A crystal with a chosen effective electron mass among single layers

Finding which of the 9 single layers has an effective electron mass of 0.11 mₑ, within 0.01 mₑ, meant calculating the candidates one after the other, which I did with PBEsol in GPAW 26.7.0 with local orbitals. I should add that the structures used here had already been relaxed with r2SCAN. From earlier calculations, the minimum direct gap of each candidate is already known, as the table below shows.

```
candidate    minimum direct gap (eV)
ScGeBiSe4                      1.176
Bi2Se3                         1.154
Bi2Te3                         1.157
Bi2S3                          1.507
ScGeBiS4                       1.367
Mg2Br3Cl                       3.533
BiAs3Te3Se3                    0.716
Mg2IBr3                        3.487
InBi2SbTe6                     0.915
```

Since earlier results for single layers show that a larger minimum direct gap mostly comes with a larger effective electron mass, I let this guide the choice.

To begin with I took InBi2SbTe6, which gave 0.35 mₑ. That is too high, so next I took a crystal with a smaller minimum direct gap: BiAs3Te3Se3, whose minimum direct gap is 0.716 eV. It gave 0.10 mₑ. That matches 0.11 mₑ, so this crystal is the one the search was after.